### Reaching a target volume per atom in MgTi2O5 (Cmcm) by adjusting the share of Ti replaced by Zr

Which share of Ti replaced by Zr gives MgTi2O5 (Cmcm) a volume per atom of 11.83 Å³, within 0.10 Å³? Calculations with PBEsol, carried out in the unnamed code, settle this. Calculations are available only at 0, 25, 50, 75 and 100 %.

The initial run is made at 75 % and gives 12.86 Å³. The target lies below this value. A second run at 50 % is needed to see which way the value moves. It returns 12.33 Å³. Drawing a straight line through the two latest points places the target near 26 %. The run is made at 25 %, the nearest available setting, and gives 11.82 Å³. The target of 11.83 Å³ is thus met within the tolerance. The search ends after three runs.